Search over the share of Pd replaced by Zn for CdPd5As (P4/mmm), target distance to the site's neighbours 2.8182 Å, tolerance 0.0002 Å. Method PET-MAD-S 1.6, program UPET. Only the following settings are open for runs: 0, 5, 10 and 20 %.

At 0 % the first run gives 2.8465 Å.

The starting setting was the end of the available range, and its value was too high. The search can move in one direction only. Next: 5 %, giving 2.8277 Å.

The step was in the right direction but fell short. At 10 % the result is 2.8186 Å.

Still short of the target. Next run further on, at 20 %: 2.8177 Å.

Search ended without a match. The results for 10 % and 20 %, which are neighbouring settings, lie on either side of 2.8182 Å, both outside tolerance. 10 % is closest at 2.8186 Å. Interpolated setting for the target: about 14.4 %.

All runs described above are listed below in the order they were made.

```
share replaced (%)  mean distance to neighbours (Å)
0                                            2.8465
5                                            2.8277
10                                           2.8186
20                                           2.8177
```